For HfSi3O8 (Fmm2), the volume per atom depends on the pressure. We look for the setting that gives 20.29 Å³, within 0.06 Å³, using PBE in CP2K. The available settings are limited to 0, 1.5, 3 and 6 GPa. Other settings cannot be computed.

The search begins at 0 GPa, and this run gives 20.57 Å³.

Here the result is too high. Since pressure lowers the volume per atom, we can tell where to look rather than guess. The next run uses 1.5 GPa, and it yields 20.28 Å³.

At 1.5 GPa we obtain 20.28 Å³, and the target is met. In total the search took two runs.

For exactly 20.29 Å³, interpolation between the runs suggests a setting of about 1.45 GPa.